Using VASP 6.6.1 at the r2SCAN+rVV10 level, we calculate the density of states near the Fermi level of 11 crystals that contain phosphorus one at a time until a value of 0.248 states/eV per atom, within 0.020 states/eV per atom, is found. The geometries used here were obtained from earlier relaxations with PBE+D3(BJ). The mean atomic mass, already known for every candidate, is listed below.

| candidate | structure | mean atomic mass (u) |
|---|---|---|
| NbPF | P-6m2 | 47.63 |
| HfSnP2Br2 | Pm | 86.49 |
| AlBPN | Pmm2 | 20.69 |
| TaMoP2Cl2 | P-6m2 | 68.29 |
| WMoP2I2 | P-6m2 | 99.26 |
| Mo2PS2 | R-3m | 57.40 |
| CdGeP2 | R3m | 61.75 |
| AlP3N4 | P-6m2 | 21.99 |
| AlBP2 | P-3m1 | 24.93 |
| VPBr | P6_3mc | 53.94 |
| WPI | P-6m2 | 113.90 |

Among crystals that contain phosphorus, previous calculations show that a higher mean atomic mass generally accompanies a higher density of states near the Fermi level. The selection is informed by this correlation.

We begin with VPBr, for which the density of states near the Fermi level is 0.533 states/eV per atom.

With the value too high, a lower mean atomic mass is sought, and AlBPN (20.69 u) is selected. It returns 0.136 states/eV per atom.

The last two results, joined by a straight line, point to a mean atomic mass of about 30.07 u. Among the candidates left, AlBP2 is nearest, with 24.93 u, and gives 0.285 states/eV per atom.

Since the result lies above the target, the next candidate should have a lower mean atomic mass. The choice is AlP3N4 (21.99 u), giving 0.257 states/eV per atom.

This crystal thus satisfies the target, and the search ends after four runs in total.